Our question is which of 10 crystals that contain tellurium has a maximum zone-centre phonon frequency without LO shift of 302.1 cm⁻¹, allowing a tolerance of 6.0 cm⁻¹. We calculate the maximum zone-centre phonon frequency without LO shift with SevenNet-l3i5 in SevenNet, one candidate after another. The volume per atom of each candidate is already known from earlier calculations, and the table below lists it.

```
candidate,volume per atom (Å³)
Zn6TeS5 (P3m1),21.72
CaCuTeO (Pmmm),22.46
CrAgTe2 (R3m),26.64
ZnCdHgTe3 (Imm2),34.18
Sc2GeTe2Se2 (R-3m),29.79
NaLiTe2 (P3m1),28.60
CsBiTeSe (Pmm2),53.25
InTlTeSe (Ima2),32.69
MnCdTeSe (Cm),30.61
In2CdTe2Se2 (C2),34.06
```

Earlier work on crystals that contain tellurium shows a trend that helps here, since a larger volume per atom tends to come with a lower maximum zone-centre phonon frequency without LO shift. Following this trend, we can pick the next candidate more sensibly.

The first candidate is InTlTeSe, and the calculation gives a maximum zone-centre phonon frequency without LO shift of 191.8 cm⁻¹. Since the result is too low, the next candidate should have a smaller volume per atom. CaCuTeO, at 22.46 Å³, gives 519.8 cm⁻¹. A linear estimate from the last two results gives a volume per atom of about 29.25 Å³. The closest remaining candidate is Sc2GeTe2Se2, at 29.79 Å³. The result is 298.0 cm⁻¹. So this is the crystal we were looking for, with a result close enough to 302.1 cm⁻¹. The search took three runs.